# A search among crystals of three elements for a given maximum atomic spin moment

A maximum atomic spin moment of 3.03 μB, within 0.20 μB, is sought among 14 crystals of three elements, calculating the candidates one by one with PBE+U in VASP.

The volume per atom of each candidate, known from earlier calculations, is listed below.

\begin{tabular}{lrr}
\hline
candidate & structure & volume per atom (Å³) \\
\hline
TlCoO2 & Pna2\_1 & 15.9 \\
CrGaO3 & R3c & 10.2 \\
Mn3Ni3O8 & R-3m & 10.8 \\
Li2GdZn9 & C2/m & 15.9 \\
CsV4O8 & Cm & 12.3 \\
Gd2Zn2P3 & C2/m & 19.9 \\
Gd4Ga6Ir7 & Im-3m & 17.9 \\
La2Mn2O7 & Cmc2\_1 & 12.3 \\
Eu2V2O5 & Ima2 & 14.2 \\
Gd2Pt3Si2 & Pbam & 18.3 \\
Ca4Mn6O13 & Fmm2 & 14.7 \\
V7SnO12 & P1 & 11.1 \\
GdCdBi2 & P6/mmm & 30.7 \\
CoBi2O4 & P4\_2/mbc & 16.8 \\
\hline
\end{tabular}

Among crystals of three elements, a larger volume per atom has mostly come with a larger maximum atomic spin moment in earlier results, which guides the selection.

The first candidate is Eu2V2O5, with a maximum atomic spin moment of 6.71 μB.

Too high. Moving to a smaller volume per atom, the next candidate is CrGaO3 (10.2 Å³), which gives 3.01 μB.

The crystal sought is thus found, its value meeting the target of 3.03 μB within the tolerance.